Searching films that contain oxygen for a target electron affinity

Which of 9 films that contain oxygen has an electron affinity of 0.984 eV, within 0.200 eV? You calculate the electron affinity for one candidate at a time with HSE06@PBE in GPAW 26.7.0. The crystal structures were relaxed with PBEsol before these calculations.

The table below lists the band gap of each candidate, taken from earlier calculations.

| candidate | crystal structure | film | band gap (eV) |
|---|---|---|---|
| MgGeO3(001) | C2/c | 7.6 Å | 3.68 |
| CsCNO(001) | Pnma | 11.2 Å | 5.68 |
| CsSbO2(001) | C2/c | 4.7 Å | 3.60 |
| In2O3(0001) | R-3c | 14.6 Å | 2.66 |
| Li2CdSiO4(100) | C2/m | 4.8 Å | 3.55 |
| ZnGeO3(11-20) | R-3 | 5.0 Å | 3.76 |
| In2Ge2O7(110) | C2/m | 10.5 Å | 3.44 |
| InHO2(100) | Pmn2_1 | 8.2 Å | 3.19 |
| GeTe2O6(010) | P2_1/c | 10.3 Å | 3.97 |

Among films that contain oxygen, those with a larger band gap mostly have a smaller electron affinity in earlier results, and this guides our choice.

1. For In2O3(0001), the first candidate, you obtain 4.901 eV.
2. The value is too high. Next is GeTe2O6(010), whose band gap of 3.97 eV is larger, and the result is 3.907 eV.
3. To bring the value down, you take CsCNO(001), with a larger band gap (5.68 eV), and obtain 0.961 eV.

The value is close enough to 0.984 eV, so this crystal is the answer.